The aim is to find the pressure at which the density of In2TeSe (P4/mmm) reaches 7.47 g/cm³, within 0.06 g/cm³. Calculations with MACE-MPA-0 in MACE 0.3.16 answer this. Only the settings 0, 1.5, 3 and 6 GPa were available for the runs.

We begin at 0 GPa. The result is 6.86 g/cm³. The result so far is too low. It is known that pressure raises the density. The next run therefore uses 1.5 GPa. It gives 7.16 g/cm³. A linear estimate from the last two points puts the target near 3.0 GPa. We run at 3 GPa, the closest setting available. The result is 7.51 g/cm³. The result is within the tolerance. No further runs are needed.